# Adjustment of the biaxial strain in the (0001) plane for a chosen volume per atom of MgHgS2 (R3m)

To find the biaxial strain in the (0001) plane that gives MgHgS2 (R3m) a volume per atom of 23.287 Å³ within 0.040 Å³, I ran a series of LDA calculations with CP2K. Only a fixed set of settings could be run, namely -3.6, -2.4, -1.2 and 0 %.

At 0 %, the first calculation yielded 23.568 Å³.

It is known that stretching a crystal usually gives it more volume. Because the current value was too high, this pointed to -1.2 % as the next setting, and the run there gave 23.262 Å³.

The result meets the target of 23.287 Å³ within the tolerance, which ended the search after two runs.

Interpolating between the runs, exactly 23.287 Å³ would be reached at about -1.10 %.